The aim is to find the share of Si replaced by Sb at which the density of states near the Fermi level of Fe11Si5 (Pm-3m) comes to 0.624 states/eV per atom, within 0.002 states/eV per atom, using mTASK calculations in VASP. Relaxation of the structures had been done with r2SCAN in advance. Calculations can be carried out only at the following settings: 0, 5, 10 and 20 %.

At 0 %, the first run gives 0.630 states/eV per atom.
With the first run at the end of the available range and its result too high, all remaining candidates lie on one side. 5 % is tried next and gives 0.624 states/eV per atom.
This meets the target of 0.624 states/eV per atom within the tolerance, and no further runs are needed after two runs.